Candidate by candidate, LDA calculations in GPAW test 12 crystals of space group Fm-3m for a formation energy within 0.100 eV/atom of -3.337 eV/atom. Earlier calculations already give the volume per atom of each candidate, listed below.

| candidate | volume per atom (Å³) |
|---|---|
| Li6ZnCl8 | 16.49 |
| Ca2FeI6 | 30.73 |
| Sr2TaAlO6 | 11.43 |
| Sr2TiMnSe6 | 22.71 |
| LaYSn6 | 24.99 |
| Ca2NbAlO6 | 10.87 |
| Ba2SbPS6 | 22.33 |
| Ba2TaSbO6 | 14.84 |
| Ba2ZnMoO6 | 12.69 |
| NiW3 | 14.19 |
| Sr2TiMnO6 | 10.92 |
| NaLaSn2O6 | 12.60 |

Earlier data on crystals of space group Fm-3m suggest that the volume per atom and the formation energy rise together: a larger volume per atom mostly comes with a higher formation energy. The choice of candidates follows this.

We begin with LaYSn6, which gives -0.575 eV/atom. Since the value lies above the target, we choose Ca2NbAlO6 for its smaller volume per atom, 10.87 Å³. Its result is -3.359 eV/atom. This crystal fits the target, and the search finishes after two runs.